**Finding the pressure that gives K (bcc) the wanted elastic constant C11**

Let's find which pressure brings the elastic constant C11 of K (bcc) to 13.51 GPa, within 1.00 GPa. The calculations use PBEsol in VASP. The set of possible runs is limited to 0, 2, 4 and 6 GPa.

Starting at 0 GPa, the result is 4.30 GPa. So the opening run was at the edge of the range, and it gave too low a value. There is no room to go further out, which means every remaining candidate is on one side. We take 4 GPa next and get 17.44 GPa. If we draw a straight line through the last two runs, it reaches the target at about 2.8 GPa. The nearest setting we can use is 2 GPa, and that gives 11.35 GPa. The search stops with no setting found. The two neighbours 2 GPa and 4 GPa bracket the target, 13.51 GPa, but both results are outside the tolerance. We report 2 GPa as the closest, at 11.35 GPa, and note that a straight line between the two results reaches the target at about 2.7 GPa.